For ScAl2Ga2N5 (R3m), the task is to locate the pressure that gives a density of 4.643 g/cm³, with a tolerance of 0.010 g/cm³. The runs are done with SCAN in VASP. The calculations can only be run at the following settings: 0, 2.5, 5 and 10 GPa.

At 0 GPa, the starting point, the result is 4.425 g/cm³. Our current result is too low. We know from physics that pressure raises the density. This points to 2.5 GPa as the next setting, and the calculation gives 4.483 g/cm³.

The linear estimate from the last two runs is about 9.4 GPa. The nearest available setting is 10 GPa, and there the value is 4.641 g/cm³. Since this lies within the tolerance, no further runs are needed. In total the search took three runs.